Using GPAW 26.7.0 with HSE06@PBE, we search for the biaxial strain in the (0001) plane at which HfSn2S6 (P-3m1) has a band gap of 1.75 eV, to within 0.02 eV. The geometries used here come from an earlier relaxation with r2SCAN+D3(BJ). Runs can be done at -3, -2, -1 and 0 %, but not at any setting in between or beyond.

We start at 0 % and get 2.09 eV. Starting at one end of the range gave a value above what we want. From here the search can only go one way, so we try -1 %. The result is 2.00 eV. A linear estimate from the last two runs points to about -3.8 %. We use -3 %, the nearest setting we can run, and obtain 1.76 eV. This lies within the tolerance, and we stop here after three runs.